# HfO2 (P4_2/nmc): finding the biaxial strain in the (100) plane that gives the wanted volume per atom

The question here is which biaxial strain in the (100) plane brings the volume per atom of HfO2 (P4_2/nmc) to 10.79 Å³, within 0.02 Å³. I ran PBEsol in VASP 6.6.1 to find it. The available runs cover -3.6, -2.4, -1.2 and 0 % and nothing in between.

I start at -3.6 % and get 10.33 Å³. At this point the value was too low, and it is known that stretching a crystal usually gives it more volume. Following that, I tried -2.4 %, which gave 10.48 Å³. By a linear estimate from the last two runs, the target lies near +0.1 %. I run the closest available setting, 0 %, and get 10.79 Å³. That is close enough, so no further runs were needed.

For reference, here are all the runs from this entry, in the order they were made.

```
strain (%)  volume per atom (Å³)
-3.6                       10.33
-2.4                       10.48
0                          10.79
```